Problem: find the biaxial strain in the (100) plane at which the minimum direct gap of RbYCdN2 (P222) reaches 0.41 eV within 0.01 eV. The minimum direct gap is calculated with PBEsol in GPAW 26.7.0. Runs can be performed at -2.4, -1.2, 0, +1.2 and +2.4 %, and at no other setting.

The first run, at 0 %, gives 0.37 eV. The value is below the target. To find which way the setting must move, a second run is made at +1.2 %, which gives 0.32 eV. A straight line through the two most recent runs puts the target at roughly −1.0 %. The next run uses −1.2 %, the closest possible setting, and yields 0.41 eV. The deviation from 0.41 eV is within the tolerance. The search is complete after three runs.